**Finding the biaxial strain in the (001) plane that gives TiO2 (P4_2/mnm) the volume per atom we want**

At which biaxial strain in the (001) plane does TiO2 (P4_2/mnm) reach a volume per atom of 10.715 Å³, within 0.030 Å³? We answer that by running PBEsol calculations in VASP. Keep in mind that the choices are -1.2, 0, +1.2 and +2.4 %. We can't do a run at any other setting.

At 0 %, the result is 10.352 Å³. So far the result is too low. The physics helps here: stretching a crystal usually gives it more volume. Following that, we pick +2.4 %, which comes out at 10.704 Å³. That lands inside the tolerance around the target of 10.715 Å³, so we stop.